My question here is simple: what biaxial strain in the (001) plane brings the phonon-limited electron mobility at 300 K of Zn2TeSe (P-4m2) to 898.8 cm²/(V s), give or take 2.0 cm²/(V s)? To find out, I ran PBEsol calculations in Quantum ESPRESSO 7.5. The mobility also draws on other calculations: HSE06 bands from VASP, and GGA electron–phonon couplings from Quantum ESPRESSO. Only the following settings could be computed: -3.6, -2.4, -1.2 and 0 %.

The first calculation, at 0 %, comes out at 851.3 cm²/(V s). Because I had started at an extreme setting and fallen short, there was only one direction left to go. I moved to −2.4 % and obtained 875.4 cm²/(V s). That step went the right way but not far enough, so I went further, to −3.6 %. It gives 898.6 cm²/(V s). Since this is within the tolerance, there was no need for another run.

I have gathered all of these runs in the table that follows, listed in the order I ran them.

| strain (%) | electron mobility at 300 K (cm²/(V s)) |
|---|---|
| 0 | 851.3 |
| −2.4 | 875.4 |
| −3.6 | 898.6 |